### Selecting among crystals of three elements by maximum zone-centre phonon frequency without LO shift

The search covers 9 crystals of three elements for a maximum zone-centre phonon frequency without LO shift of 743.32 cm⁻¹ ± 20.00 cm⁻¹. Each candidate is calculated separately with PET-OMAD-S in UPET 0.3.1. For each candidate, the mean nearest-neighbour distance is available from earlier calculations. The values are as follows.

```
candidate     structure  mean nearest-neighbour distance (Å)
YAgSn             P-62m                                2.909
GaIn3P4           P-43m                                2.444
MgGa2As2           Cmmm                                2.647
LiCdAs     half-Heusler                                2.700
TiAlRu             Amm2                                2.577
Mg6AsP3            R-3m                                2.590
AlIn4P5             I-4                                2.456
AlW2C              R-3m                                2.299
RhIrO4             Cmmm                                1.945
```

Earlier results for crystals of three elements mostly pair a larger mean nearest-neighbour distance with a lower maximum zone-centre phonon frequency without LO shift. The next candidate is chosen on that basis.

1. Mg6AsP3 is calculated first and gives 375.14 cm⁻¹.
2. RhIrO4 follows, chosen for its smaller mean nearest-neighbour distance of 1.945 Å. Result: 742.06 cm⁻¹.

That meets the target within the tolerance. This crystal is the one sought, and the search ends here.